### Finding the pressure that gives ZrHfO4 (Pc) a chosen volume per atom

This search concerns ZrHfO4 (Pc). We want its volume per atom to come to 11.26 Å³, within 0.06 Å³, by choosing the pressure. Each setting is calculated with PBE in CP2K 2026.2. Only a fixed set of settings is available. These are 0, 4, 8, 12 and 16 GPa.

We start at 0 GPa. The result is 11.84 Å³.

So far the result is too high. Since pressure lowers the volume per atom, we move to 4 GPa. The result is 11.56 Å³.

Draw a straight line through the last two results. It meets the target near 8.3 GPa. The closest setting we can use is 8 GPa, which gives 11.25 Å³.

This result matches 11.26 Å³ within the tolerance. So the search is complete.